In this example, the question is at which biaxial strain in the (110) plane the in-plane stress of SiC (zinc blende) reaches -8.18 GPa, within 2.00 GPa. To answer it, we run calculations with PBEsol+D3(BJ) in Quantum ESPRESSO 7.5. For this question, the allowed settings are -3, -1.5, +1.5 and +3 %. A run at any other setting is not possible.

Starting at -3 %, the result is -18.77 GPa. So far the value is too low. Since more stretching needs more tensile stress, the next setting should lie on the side this points to, so we try -1.5 %. It gives -9.04 GPa. That is within the tolerance of the target, so the search is finished.